Search over the biaxial strain in the (0001) plane for a specified density of states near the Fermi level in PdGeO2 (R-3m)

At what biaxial strain in the (0001) plane does the density of states near the Fermi level of PdGeO2 (R-3m) reach 0.65 states/eV per atom, to within 0.01 states/eV per atom? This is answered with a series of vdW-DF-cx calculations in SIESTA 5.4.2. Structural relaxation was carried out separately, using PBEsol, before the properties were calculated. The permitted settings are fixed at -2.4, -1.2, 0, +1.2 and +2.4 %, and no other values can be requested.

The first run, at 0 %, gives 0.62 states/eV per atom.

This is too low, and one run does not show which way to go, so a second run is made at -1.2 %. It gives 0.65 states/eV per atom.

The result is close enough to 0.65 states/eV per atom, and the search stops here after two runs.